At which pressure does MgSnS2 (P4mm) attain a lattice parameter a of 4.820 Å (tolerance 0.005 Å)? This is addressed with rev-vdW-DF2 calculations performed in VASP. Calculations are available only at the following settings: 0, 1, 2 and 4 GPa.

An initial run at 2 GPa gives 4.860 Å. The result so far is too high. Given that pressure usually shortens the lattice parameters, 4 GPa is chosen next and yields 4.817 Å. This agrees with the target within the tolerance. The search ends after two runs.